# Biaxial strain in the (0001) plane and the strain normal to the plane of MgS (P6_3mc)

This section determines the biaxial strain in the (0001) plane at which the strain normal to the plane of MgS (P6_3mc) reaches −1.106 %, within 0.200 %. The question is answered by calculations with PET-MAD-S 1.6 in UPET. Results can be obtained at -3, -1.5, +1.5 and +3 %, and at no other settings.

The first run, at −3 %, gives 2.317 %. The result so far is too high. The relation that a crystal that is stretched in a plane usually gets thinner across it determines the side on which the search continues, and the calculation at −1.5 % yields 1.177 %. Drawing a straight line through the two most recent runs gives an estimate of about +1.5 %. Of the available settings, +1.5 % lies nearest, and the run there gives −1.176 %. With −1.176 % at +1.5 %, the target is reached. The search thus concluded after three runs.